## Picking one of the crystals that contain antimony by its density

The goal is a density of 5.08 g/cm³, within 0.09 g/cm³, among 14 crystals that contain antimony. The candidates are calculated one by one with GFN1-xTB in tblite 0.8.0. We already have the mean atomic mass for all candidates, and it is listed here.

| candidate | structure | mean atomic mass (u) |
|---|---|---|
| In5SbAs4 | Imm2 | 100 |
| B6SbN5 | Amm2 | 21 |
| AlGa4SbAs4 | Imm2 | 73 |
| In4SbP3 | Cm | 84 |
| Ga4SbAs3 | P-43m | 78 |
| Al8SbP7 | R3m | 35 |
| Al5GaSbAs3P2 | Cm | 51 |
| Ga2In2SbAsP2 | P3m1 | 78 |
| AlGa3SbAs3 | Cm | 73 |
| Ga5InSbAs5 | P3m1 | 80 |
| Al5SbAs2P2 | Imm2 | 47 |
| Al3In3SbAs2P3 | Pm | 66 |
| Al4GaSbP4 | Cm | 42 |
| B4SbAsP2 | Cm | 38 |

To pick candidates, we rely on what earlier results for crystals that contain antimony show: those with a higher mean atomic mass mostly also have a higher density.

For AlGa4SbAs4, the first candidate, the calculation yields 4.93 g/cm³.

Below target. A candidate with a higher mean atomic mass is taken: Ga4SbAs3, mean atomic mass = 78 u, giving 5.12 g/cm³.

With this result the search is complete, as this crystal is the one we set out to find.